Question: at which pressure does the change in volume per atom of AlN (wurtzite) reach -1.5 %, within 0.1 %? Calculations with PBE in GPAW 26.7.0 answer it. We can run at 1.5, 3, 4.5 and 6 GPa only.

The first run, at 4.5 GPa, gives -2.2 %. This is below the target. With a single run the direction is unclear, so 6 GPa is tried next: -2.9 %. A straight line through the two latest runs hits the target at about 3.0 GPa. At 3 GPa, the nearest available setting, the result is -1.5 %. That is close enough to the target of -1.5 %, and the search stops after three runs.